The ionisation energy across films with (010) faces and the search for a match

Among 9 films with (010) faces, we look for one with an ionisation energy of 5.1 eV, within 0.1 eV, calculating the ionisation energy with r2SCAN+rVV10 in VASP for one candidate at a time. All structures were taken from an earlier relaxation with PBEsol.

We start from the band gap values of the candidates, which earlier calculations have already provided.

```
candidate      crystal structure                     film  band gap (eV)
Sc2S3(010)                  C2/m                   21.9 Å            1.4
Cu2SnS3(010)                  Cc                   17.2 Å            0.2
V2SeO4(010)                    –  12 Å, Se at the surface            0.9
CoAs2(010)                P2_1/c                   11.6 Å            0.2
BaSnS2(010)                    –  12 Å, Ba at the surface            2.1
In4N3Cl3(010)                 Cm                    7.6 Å            0.4
GaAgSeS(010)                  Cc                    4.1 Å            2.7
CsI3(010)                   Pnma                   10.2 Å            2.0
ScTaO4(010)                 P2/c                   11.4 Å            4.5
```

In earlier results for films with (010) faces, candidates with a larger band gap mostly also had a higher ionisation energy, so we let the band gap steer the search.

Calculating CsI3(010) first, we find an ionisation energy of 5.8 eV. The value lies above the target, so we move to V2SeO4(010), whose smaller band gap of 0.9 eV should help. It gives 6.4 eV. V2SeO4(010) does not follow the rule of thumb: its result lies further from the target, so the band gap is not the whole story. The search continues. Being above the target, this calls for a candidate with a smaller band gap. Cu2SnS3(010), at 0.2 eV, gives 5.1 eV. This is close enough to 5.1 eV to satisfy the tolerance, and we take this crystal as the result.